A crystal with a volume per atom of 20.158 Å³ within 0.400 Å³ is sought among 13 crystals that contain sulfur. The calculations, performed one candidate at a time, employ PBE in the unnamed code. The table below lists the previously known mean atomic mass of each candidate.

| candidate | mean atomic mass (u) |
|---|---|
| FeGe3Te2SeS (Pm) | 80.00 |
| Cu3Se2S (Cmcm) | 63.44 |
| Ge2SeS (R-3m) | 64.07 |
| Au2S (Cmcm) | 142.00 |
| Be2CdHgS4 (P3m1) | 57.41 |
| VPbS3 (P6_3/mmc) | 70.86 |
| LiNbS3 (R3c) | 39.21 |
| Ti3MoS8 (Cmmm) | 41.34 |
| LaCuSO (P4/nmm) | 62.63 |
| Cu2SeS (P-6m2) | 59.53 |
| Li4SO (P4/mmm) | 12.64 |
| SeS (P4/mmm) | 55.52 |
| Zr2TiS6 (Immm) | 46.96 |

As earlier results for crystals that contain sulfur show, candidates whose mean atomic mass is higher usually have a volume per atom that is larger as well. The search is steered by this trend.

The first candidate is Zr2TiS6, with a calculated volume per atom of 19.552 Å³. With the result too low, SeS is selected for its higher mean atomic mass (55.52 u). Its calculated value is 20.006 Å³. This crystal is therefore the one sought, and the search ends after two runs.